**Selecting from crystals with the fluorite structure by their volumes per atom**

This section searches 13 crystals with the fluorite structure for a crystal with a volume per atom of 13.86 Å³, to within 0.70 Å³. Each candidate in turn is calculated in the unnamed plane-wave code with PBE. Each candidate's mean atomic mass is known beforehand and appears in the table below.

\begin{tabular}{lr}
\hline
candidate & mean atomic mass (u) \\
\hline
TiOs2 & 142.8 \\
NiSi2 & 38.3 \\
MoTe2 & 117.0 \\
CsRe2 & 168.4 \\
SbC2 & 48.6 \\
SnP2 & 60.2 \\
ScTe2 & 100.1 \\
PtSe2 & 117.7 \\
GaH2 & 23.9 \\
MoH2 & 32.7 \\
YbSe2 & 110.3 \\
ZrSi2 & 49.1 \\
PdRh2 & 104.1 \\
\hline
\end{tabular}

Earlier results for crystals with the fluorite structure show that those with a higher mean atomic mass mostly have a larger volume per atom. This trend guides the choice of candidates. Calculated first, GaH2 has a volume per atom of 9.29 Å³. This is too low, so a crystal with a higher mean atomic mass comes next: SnP2, with 60.2 u. It gives 22.46 Å³. Fitting a straight line to the last two results gives about 36.5 u as the mean atomic mass for the target. With 38.3 u, NiSi2 is the nearest candidate left, and it comes out at 13.48 Å³. Since this falls within the tolerance, the search is complete and this crystal is the answer.